Matching a target defect formation energy within aluminium vacancies

We search 12 aluminium vacancies for a defect formation energy of 3.18 eV within 0.30 eV, computing one candidate at a time with PBE in the unnamed code.

We start from known values. The next table gives the outward shift of the neighbours of each candidate from earlier work.

```
candidate,crystal structure,defect,mean outward shift of neighbours (Å)
TiAl2Co3,Pmma,"Al vacancy (site 1 of 2), cell of 23 atoms",-0.01
AlCu,C2/m,"Al vacancy (next to 6 Al and 6 Cu), cell of 29 atoms",-0.06
AlGaPN,Pmm2,"Al vacancy, cell of 31 atoms",0.35
Y2AlSi2,Immm,"Al vacancy, cell of 34 atoms",-0.05
GaAlN2,Cm,"Al vacancy (site 1 of 2), −3.6% biaxial strain in the (100) plane, cell of 31 atoms",0.20
AlAg,R-3m,"Al vacancy, cell of 31 atoms",-0.02
YAl2,cubic Laves,"Al vacancy, cell of 47 atoms",-0.02
AlBSb2,R3m,"Al vacancy, cell of 27 atoms",-0.33
TiAl6Mo,C2/m,"Al vacancy (next to 8 Al, 2 Mo and 2 Ti), cell of 23 atoms",-0.02
Li3Al2Pd3,Pmm2,"Al vacancy (site 1 of 2), cell of 31 atoms",-0.04
TaAlN2O,Cc,"Al vacancy, cell of 39 atoms",0.24
TiNbAl6,Cmmm,"Al vacancy (site 2 of 3), cell of 47 atoms",-0.05
```

For aluminium vacancies, previous calculations show that outward shift of the neighbours and defect formation energy mostly rise together. A larger outward shift of the neighbours thus points to a higher defect formation energy, and we choose accordingly. For the Al vacancy in YAl2, the first candidate, you obtain 1.32 eV. Since the value falls short of the target, the Al vacancy in TiAl2Co3 comes next, with a larger outward shift of the neighbours of −0.01 Å. It gives 3.21 eV. That matches the target of 3.18 eV, and the search ends after two runs.